## CaMn2Sb2 (P-3m1): finding the pressure that gives a target maximum atomic spin moment

This section finds the pressure that gives CaMn2Sb2 (P-3m1) a maximum atomic spin moment of 4.28 μB, within 0.01 μB. All runs used PBE as implemented in CP2K 2026.2. Only 0, 2, 4 and 6 GPa are available as settings for the runs.

The run at 0 GPa gives 4.41 μB.
An extreme setting was tried first. It gave a value that was too high, which left settings on one side only. The second run, with 2 GPa, gave 4.33 μB.
The linear estimate is 3.2 GPa. The nearest setting we can use is 4 GPa. It gives 4.26 μB.
The search ended without a setting that meets the tolerance. The results for the neighbouring settings 2 GPa and 4 GPa bracket the target of 4.28 μB, yet both miss it. 4 GPa comes closest, at 4.26 μB. A linear fit between the two points crosses the target at about 3.4 GPa.